**Tuning the product of resistivity and mean free path of Nb (bcc) by pressure**

At which pressure does the product of resistivity and mean free path of Nb (bcc) reach 3.69 ×10⁻¹⁶ Ω m², within 0.01 ×10⁻¹⁶ Ω m²? This is determined by calculations with PW91 in FLEUR MaX-R8.1. Geometries: relaxed earlier with PBEsol. The available settings are limited to 0, 3, 6, 9 and 12 GPa.

A first run at 12 GPa gives 3.64 ×10⁻¹⁶ Ω m². The first run was made at an end of the available range and gave a value that was too low, so only settings on one side remain. 9 GPa was run next and gave 3.69 ×10⁻¹⁶ Ω m². This meets the target of 3.69 ×10⁻¹⁶ Ω m² within the tolerance. No further runs were made.